At which pressure does the lattice parameter c of Se (C2/m) reach 5.1770 Å, within 0.0020 Å? We answer this with PBE calculations in GPAW. The calculations cover only the settings 0, 1.5, 3, 4.5 and 6 GPa.

At 6 GPa, the starting point, the calculation yields 5.1498 Å. So far the value is too low. Given that pressure usually shortens the lattice parameters, the search turns to 4.5 GPa, where the calculation yields 5.1535 Å. The last step goes the right way but not far enough, so we move on to 3 GPa. It gives 5.1648 Å. Drawing a straight line through the last two results, we expect the target at about 1.4 GPa. The nearest setting we can use is 1.5 GPa, which yields 5.1784 Å. Here the result reaches the target of 5.1770 Å within the tolerance, and the search ends.